Target: an ionisation energy of 4.98 eV, within 0.06 eV, for one of 14 films that contain selenium. Calculations are done one at a time with PBE in GPAW 26.7.0. From previous calculations, the mean nearest-neighbour distance of each candidate is listed below.

```json
[
  {"candidate": "CdHgTeSe(11-20)", "crystal structure": "R3m", "film": "4.6 Å", "mean nearest-neighbour distance (Å)": 2.6634},
  {"candidate": "ScSnSe2I(100)", "crystal structure": "I-4m2", "film": "6.8 Å", "mean nearest-neighbour distance (Å)": 2.7033},
  {"candidate": "Zn2CdSeS2(100)", "crystal structure": "Imm2", "film": "6.0 Å", "mean nearest-neighbour distance (Å)": 2.3797},
  {"candidate": "Zn3TeSeS(11-20)", "crystal structure": "P3m1", "film": "6.1 Å", "mean nearest-neighbour distance (Å)": 2.4017},
  {"candidate": "Bi2Se3(100)", "crystal structure": "Pnma", "film": "5.8 Å", "mean nearest-neighbour distance (Å)": 2.7674},
  {"candidate": "CsRbLu2Se4(010)", "crystal structure": "C2/m", "film": "8.4 Å", "mean nearest-neighbour distance (Å)": 2.9181},
  {"candidate": "SnPb2SeS2(11-20)", "crystal structure": "P3m1", "film": "8.5 Å", "mean nearest-neighbour distance (Å)": 2.7270},
  {"candidate": "BaSe(110)", "crystal structure": "rock salt", "film": "4.7 Å", "mean nearest-neighbour distance (Å)": 3.0919},
  {"candidate": "Na3AsSe4(100)", "crystal structure": "P-42_1c", "film": "14.8 Å", "mean nearest-neighbour distance (Å)": 2.5983},
  {"candidate": "Te5Se(100)", "crystal structure": "C2", "film": "17.5 Å", "mean nearest-neighbour distance (Å)": 2.7511},
  {"candidate": "YPbPSe(110)", "crystal structure": "P4/mmm", "film": "11.8 Å", "mean nearest-neighbour distance (Å)": 2.8425},
  {"candidate": "Mg3Te2Se(10-10)", "crystal structure": "–", "film": "12 Å, Se at the surface", "mean nearest-neighbour distance (Å)": 2.6621},
  {"candidate": "MgCdSeS(11-20)", "crystal structure": "R3m", "film": "6.3 Å", "mean nearest-neighbour distance (Å)": 2.4676},
  {"candidate": "Pb2SeS(110)", "crystal structure": "P4/mmm", "film": "9.2 Å", "mean nearest-neighbour distance (Å)": 2.9427}
]
```

Earlier results for films that contain selenium show that those with a larger mean nearest-neighbour distance mostly have a lower ionisation energy. This guides the choice.

For ScSnSe2I(100), taken first, the ionisation energy is 5.32 eV.

The result is above target. Next comes Te5Se(100), whose mean nearest-neighbour distance is larger at 2.7511 Å, and it gives 5.00 eV.

This is the crystal that was looked for, so the search stops here.